A search of films with (110) faces for a given ionisation energy

Among 9 films with (110) faces, which has an ionisation energy of 5.36 eV, within 0.20 eV? We calculate the ionisation energy for one candidate after another with r2SCAN in the unnamed plane-wave code. The table lists the mean nearest-neighbour distance of every candidate, taken from earlier calculations.

\begin{tabular}{lrrr}
\hline
candidate & crystal structure & film & mean nearest-neighbour distance (Å) \\
\hline
SiO2(110) & C222\_1 & 4.4 Å & 1.62 \\
SiS2(110) & I-42d & 9.7 Å & 2.08 \\
KNaSe(110) & half-Heusler & 7.7 Å & 3.04 \\
Pb2SeS(110) & P4mm & 15.3 Å & 2.83 \\
BeSe(110) & zinc blende & 3.7 Å & 2.13 \\
ScPdSb(110) & half-Heusler & 11.1 Å & 2.68 \\
InAgS2(110) & Pna2\_1 & 10.6 Å & 2.43 \\
LiCl(110) & rock salt & 3.6 Å & 2.29 \\
SnSiO4(110) & C222\_1 & 15.3 Å & 1.68 \\
\hline
\end{tabular}

Earlier results for films with (110) faces show that those with a larger mean nearest-neighbour distance mostly have a lower ionisation energy. This guides the choice of the next candidate. The first candidate is SiS2(110). Its ionisation energy comes out as 7.01 eV. The result exceeds the target. We therefore choose InAgS2(110), whose mean nearest-neighbour distance is larger (2.43 Å), and obtain 6.03 eV. Linear estimate from the last two points: a mean nearest-neighbour distance of about 2.67 Å. The closest remaining candidate is ScPdSb(110), at 2.68 Å, which gives 3.87 eV. After three runs, the interval for mean nearest-neighbour distance has narrowed to 2.43 Å to 2.68 Å. This follows from the results and from the rule used to choose each candidate. Since no untried candidate lies in the interval, no further run is made. The closest value found was 6.03 eV, obtained for InAgS2(110).